Which of 9 crystals that contain silicon has a longitudinal speed of sound of 6.8 km/s, within 0.1 km/s? Each candidate is calculated in turn. The calculations use SevenNet-l3i5 in SevenNet 0.13.0. Earlier calculations give the volume per atom of each candidate. The table lists them.

| candidate | volume per atom (Å³) |
|---|---|
| VCoSi (half-Heusler) | 13.47 |
| W3Si2Ge4 (Fmm2) | 14.76 |
| Cd4Si3GeAs4P4 (P1) | 23.66 |
| TiIrRu2Si4 (Pm) | 13.62 |
| Si7GeC8 (P3m1) | 10.71 |
| Mn6AlSi (Pm-3) | 11.35 |
| Ta4Si7Ge (Imm2) | 14.70 |
| ZrHf3Si8 (Amm2) | 16.52 |
| Si3Pb3N8 (R3) | 13.22 |

The candidates are crystals that contain silicon. For such crystals that contain silicon, earlier results link a larger volume per atom with a lower longitudinal speed of sound in most cases. The choice relies on this link.

The first candidate is Si3Pb3N8. Its longitudinal speed of sound comes out at 5.1 km/s.

The value falls short. A smaller volume per atom should help. Si7GeC8 has 10.71 Å³ and gives 10.3 km/s.

Linear estimate: the target lies at a volume per atom of about 12.40 Å³. Among those left, Mn6AlSi is closest, with 11.35 Å³. It gives 6.8 km/s.

It matches the target of 6.8 km/s. The search stops after three runs.